Calculations with r2SCAN in VASP 6.6.1 locate the biaxial strain in the (001) plane that brings the mean nearest-neighbour distance of BaSrZrTiO6 (F-43m) to 2.1716 Å, within 0.0020 Å. Results are available solely for -2, -1, 0, +1 and +2 %.

A first calculation at 0 % yields 2.1656 Å.

The value so far is too low. Since stretching a crystal usually moves its atoms apart, the next run uses +2 %, which gives 2.1760 Å.

By a straight line through the two latest runs, the target lies at about +1.2 %, so +1 % is next, giving 2.1705 Å.

This meets the target within the tolerance and concludes the search.